The task is to pick, from 11 crystals that contain hafnium, the one whose band gap is 4.95 eV within 0.20 eV. We work through the candidates one by one, using WC in GPAW 26.7.0. The geometry of each crystal comes from an earlier relaxation with PBE, a separate method.

Here is the mean atomic mass of each candidate, known before the search begins.

| candidate | mean atomic mass (u) |
|---|---|
| ZrHf3O8 (P-1) | 62.89 |
| SrHf2PbO6 (Pmm2) | 74.78 |
| HfC (rock salt) | 95.25 |
| Sr2HfNbO6 (P4/mmm) | 54.26 |
| HfO2 (P6_422) | 70.16 |
| Li2HfO3 (C2/c) | 40.06 |
| BaHfAl2O6 (P4/mmm) | 46.58 |
| HfSi2O6 (C222) | 36.74 |
| HfSiGeO6 (P2) | 41.69 |
| HfPbO3 (Pbam) | 86.74 |
| ZrHfPb2O6 (P4/mmm) | 78.01 |

Among crystals that contain hafnium, earlier results show that the band gap is mostly smaller when the mean atomic mass is higher. This guides our choice of candidate.

We start with SrHf2PbO6. The calculation gives 3.25 eV. Since the value falls short, we look for a lower mean atomic mass. Sr2HfNbO6 has 54.26 u, and its result is 0.00 eV. This is a reminder that a rule of thumb can fail: Sr2HfNbO6 took us further from the target. The mean atomic mass is not the only factor, so we keep searching. We are below the target, so we go to HfSi2O6, whose mean atomic mass of 36.74 u is lower. This gives 5.06 eV. We are now close enough to the target of 4.95 eV, and this crystal is the one we wanted.